Locating a target minimum direct gap among crystals of three elements

The search covers 13 crystals of three elements, with a minimum direct gap of 1.5 eV, within 0.1 eV, as the aim. One candidate at a time is calculated with PBE+D3(BJ) in VASP. Earlier calculations supply the formation energy of the candidates, which the table below collects.

```
candidate  structure  formation energy (eV/atom)
Mo2TeS3       Pmn2_1                       -0.81
ZnSn5O6           Cm                       -1.30
BeBrCl          Ima2                       -1.33
ZrPI            P3m1                       -0.95
Bi5SbTe9          Cm                       -0.21
MgSnO2            Cm                       -1.91
MgHgI4         P-4m2                       -0.92
AlBiO3          P3m1                       -1.78
ZnSnTe2          R3m                       -0.20
LiAuO           Fddd                       -0.97
Ca2I3Br         P3m1                       -2.03
LiNO3            R3m                       -0.94
CaB2I8         P-3m1                       -0.58
```

Among crystals of three elements, a higher formation energy has mostly come with a smaller minimum direct gap in earlier results, which guides the selection.

The first candidate is AlBiO3, with a minimum direct gap of 1.8 eV. Since the result lies above the target, the next candidate should have a higher formation energy. The choice is BeBrCl (-1.33 eV/atom), giving 5.8 eV. For BeBrCl, the result departs from the target despite the rule of thumb. The formation energy is evidently not the only factor, and the search proceeds. Since the result is too high, ZnSnTe2 is taken next, with its higher formation energy of -0.20 eV/atom. It gives 0.5 eV. A straight line through the last two results puts the target at a formation energy of about -0.41 eV/atom. Of the crystals left, CaB2I8 comes nearest, at -0.58 eV/atom, and gives 1.4 eV. This crystal is therefore the one sought, found after four runs.